**CdTe (wurtzite): the thickness of a film with (11-20) faces required for a specified ionisation energy**

Calculations with PBEsol in GPAW 26.7.0 were used to establish the thickness of a film with (11-20) faces at which CdTe (wurtzite) attained an ionisation energy of 5.63 eV, with a tolerance of 0.01 eV. Prior to these calculations, the structures were relaxed with PBE. The grid of settings comprised 4.7, 7, 9.4 and 11.7 Å only.

At 11.7 Å, the initial calculation yielded 5.41 eV.

Since the result from the extreme setting used first was too low, all remaining candidates lay on one side of it. The run with 9.4 Å followed and yielded 5.48 eV.

The value had moved towards the target without reaching it, so the search continued in the same direction at 7 Å, giving 5.54 eV.

The target had not yet been reached, although the last step went the right way, so the next run was made at 4.7 Å, with the result 5.63 eV.

The result met the target of 5.63 eV within the tolerance, so no further runs were made.